At which pressure does the Young's modulus of LiZnP (half-Heusler) reach 173.6 GPa, within 2.0 GPa? Calculations with PBEsol in Quantum ESPRESSO answer this. At settings other than 0, 3, 6 and 12 GPa, no runs can be done.

A first calculation at 0 GPa returns 133.2 GPa. Too low: that was the outcome of the first run, made at the end of the available range. With the search now confined to one side, 3 GPa is tried next and gives 145.6 GPa. By a linear estimate, the target lies at about 9.8 GPa. Running at the nearest setting, 12 GPa, yields 173.8 GPa. This falls within the tolerance, so the search for 173.6 GPa ends with three runs.